The task is to find the pressure that brings the lattice parameter a of GaB7P4N4 (Pmm2) to 5.9260 Å within 0.0007 Å. To this end, calculations were performed with GFN1-xTB in tblite. Runs are possible at 0, 1, 2 and 3 GPa and at no other settings.

The initial run was made at 0 GPa and produced 5.9358 Å. It is established that pressure usually shortens the lattice parameters. Given that the value so far is too high, the next setting to examine is 1 GPa, and its result is 5.9307 Å.

A straight line through the last two runs reaches the target at about 1.9 GPa. The nearest available setting is 2 GPa, which gave 5.9257 Å. The result is within the tolerance, so no further runs are required.